The aim is to find, among 8 crystals of three elements, one with a minimum direct gap of 1.68 eV (tolerance 0.20 eV). Each candidate is calculated in turn with PBE0@PBE in GPAW 26.7.0. Structures were relaxed beforehand with PBE. Listed below is the mean atomic mass of each candidate, already known:

```
candidate  structure  mean atomic mass (u)
SiAs2O5       Cmc2_1                  32.2
Pb5TeS4         C2/m                 129.2
AuBS2          I-42d                  68.0
Ta2Sn2O7       Fd-3m                  64.7
HfGeTe4       Cmc2_1                 126.9
SiSnC2        P6_3mc                  42.7
Na2SeO4         Fddd                  27.0
Cs3RbF4         Cmmm                  70.0
```

Earlier results for crystals of three elements show that those with a higher mean atomic mass mostly have a smaller minimum direct gap, which guides the choice. Starting with Ta2Sn2O7, the minimum direct gap comes out as 3.48 eV. Above the target, hence Cs3RbF4 next, whose mean atomic mass of 70.0 u is higher. Result: 8.00 eV. The result for Cs3RbF4 went against the expected trend, so factors besides the mean atomic mass matter. The search goes on. Since the value is too high, we pick Pb5TeS4 with its higher mean atomic mass (129.2 u) and obtain 1.56 eV. The target, 1.68 eV, is met within tolerance, so the search ends with this crystal after three runs.